Search over biaxial strain in the (110) plane for a target density in Ca2Nb2O7 (Fd-3m)

We run Quantum ESPRESSO with PBEsol at several values of the biaxial strain in the (110) plane until the density of Ca2Nb2O7 (Fd-3m) lies within 0.006 g/cm³ of 4.487 g/cm³. Runs are possible only at -1, -0.5, 0, +0.5 and +1 %, and the search therefore stays within this set.

We start at 0 % and obtain 4.459 g/cm³. So far the value is too low. We know that stretching a crystal usually lowers its density. The next run therefore uses −1 % and returns 4.523 g/cm³. A linear estimate from the last two runs places the target near −0.44 %. We run at −0.5 %, the closest setting available, and obtain 4.491 g/cm³. With this result inside the tolerance around the target of 4.487 g/cm³, the search concludes after three runs.